Search over strain along [001] under uniaxial stress for a target mean nearest-neighbour distance in Nb3Si (Pm-3n)

Using PBEsol in ABINIT 10.8.3, the strain along [001] under uniaxial stress is varied until the mean nearest-neighbour distance of Nb3Si (Pm-3n) lies within 0.001 Å of 2.594 Å. Runs are possible at 0, +0.8, +1.6 and +2.4 % only, so the answer has to be one of these settings.

The search begins at 0 %, with a result of 2.605 Å.
Starting at the edge of the range produced a result that was too high. The search therefore continues on the one remaining side with +0.8 %, for which the calculation gives 2.600 Å.
A straight line through the last two runs reaches the target at about +1.76 %. The nearest available setting is +1.6 %, which gives 2.594 Å.
Here the target of 2.594 Å is met within the tolerance, after three runs in total.